Searching crystals of space group P3m1 that contain sulfur for a target shear modulus

The question is which of 13 crystals of space group P3m1 that contain sulfur comes within 1 GPa of a shear modulus of 13 GPa. Calculations with PET-OMat-S+D3(BJ) in UPET check one candidate at a time.

From earlier calculations, the candidates have the following formation energies:

```
candidate       formation energy (eV/atom)
Sn4SeS7                             −0.521
Ga4Se3S                             −0.590
Ge3SeS5                             −0.317
Zn3TeS2                             −0.645
Hg2SeS                              −0.167
AlGaIn2Se3S                         −0.542
Hg3TeSeS                            −0.120
Al5Ga3Te2Se3S3                      −0.561
ZrHfS4                              −1.684
TiSn2Se5S                           −0.617
ZrTiSe2S2                           −1.360
Sn3Se5S                             −0.402
Zr2Sn3Se5S5                         −0.884
```

Among crystals of space group P3m1 that contain sulfur, earlier results show that a higher formation energy mostly goes with a lower shear modulus. This guides the choice.

For Sn4SeS7, the first candidate, the calculation gives 23 GPa.

The result exceeds the target. We move to a higher formation energy and pick Hg2SeS (−0.167 eV/atom), which gives 15 GPa.

The value is too high. Next comes Hg3TeSeS, with a higher formation energy of −0.120 eV/atom, and it gives 12 GPa.

This crystal meets the target of 13 GPa. The search ends after three runs.